Among 10 crystals that contain titanium, we look for a formation energy of -1.139 eV/atom within 0.100 eV/atom. Candidates are run one after another, with r2SCAN in VASP. The table lists the mean nearest-neighbour distance of each candidate from earlier calculations.

```
candidate  structure  mean nearest-neighbour distance (Å)
ZrTiSn2O6       Pmm2                                1.997
TiBO3           R-3c                                1.518
ZrTiNb4N6         C2                                2.158
TiRuO3            Cc                                1.962
Ti2NbCN2        Imm2                                2.126
Ti2TaNbO8       Pmmm                                1.997
TiAl6W          C2/m                                2.680
TiSe2           Pbcn                                2.469
TiMo            Cmmm                                2.664
TiRuMo2CN       Imm2                                2.041
```

Earlier results for crystals that contain titanium show that a larger mean nearest-neighbour distance mostly goes with a higher formation energy. This guides the choice. We calculate Ti2TaNbO8 first and get -3.124 eV/atom. That falls short. A larger mean nearest-neighbour distance should help, so we take TiMo with 2.664 Å. It yields -0.071 eV/atom. Fitting a straight line to the last two results points to about 2.431 Å in mean nearest-neighbour distance. Among those left, TiSe2 is nearest with 2.469 Å. Its result is -1.188 eV/atom. This crystal fits, and the search is done after three runs.